To find out at which biaxial strain in the (0001) plane the density of TaWSe2S2 (P3m1) equals 8.19 g/cm³ within 0.01 g/cm³, a series of PBE+D3(BJ) runs was made in VASP. Runs exist for 0, +0.5, +1 and +1.5 % and for no other settings.

We start at +1 %, which gives 8.27 g/cm³. The value so far is too high. Since stretching a crystal usually lowers its density, the next setting to try is +1.5 %, which gives 8.19 g/cm³. That counts as a match for the target, and the search ends here after two runs.